Among 12 crystals that contain chlorine we look for a crystal whose maximum zone-centre phonon frequency without LO shift is 611.13 cm⁻¹ to within 10.00 cm⁻¹. Each candidate is calculated separately with PET-OMAD-S+D3(BJ), using UPET 0.3.1.

Earlier calculations have already determined the volume per atom of each candidate. These values are listed here.

| candidate | volume per atom (Å³) |
|---|---|
| Mg3Bi2S2Cl8 (C2/m) | 23.00 |
| Zn2PCl (P3m1) | 20.82 |
| Be2GaN2Cl (P-6m2) | 9.64 |
| Zn2BrCl3 (P-6m2) | 23.68 |
| Zn2NCl (R3m) | 15.68 |
| Mg2CdCl6 (C2/m) | 21.80 |
| CsRbBa2Cl6 (P4/mmm) | 40.18 |
| Li5AgCl6 (C2/m) | 16.23 |
| KAuCl4 (I4/mcm) | 26.51 |
| Cd3Bi2S2Cl8 (C2/m) | 24.56 |
| BaCdCl2F2 (R-3m) | 22.88 |
| Cs2Sn2Br3Cl3 (P4mm) | 34.42 |

For crystals that contain chlorine, earlier results suggest that a larger volume per atom usually comes with a lower maximum zone-centre phonon frequency without LO shift, so the choice follows that trend.

The calculation for Mg2CdCl6, the first candidate, gives a maximum zone-centre phonon frequency without LO shift of 352.22 cm⁻¹. This is too low, so a crystal with a smaller volume per atom is taken next: Be2GaN2Cl, with 9.64 Å³. It gives 737.40 cm⁻¹. A straight line through the last two results puts the target at a volume per atom of about 13.63 Å³. Of the remaining candidates, Zn2NCl comes nearest (15.68 Å³) and gives 608.06 cm⁻¹. Since this value is within the tolerance of the target, the crystal is the one sought, found after three runs.